Using VASP 6.6.1 and PBEsol, we search for the biaxial strain in the (0001) plane at which LaGaO3 (R-3c) reaches a strain normal to the plane of 1.11 % within 0.10 %. Calculations are available only at the following settings: -1.5, -0.75, +0.75 and +1.5 %.

We begin at +0.75 % and obtain −0.50 %. So far the result is too low. We know that a crystal that is stretched in a plane usually gets thinner across it. Following that, the next run uses −1.5 % and yields 1.07 %. So −1.5 % is the answer, giving 1.07 %.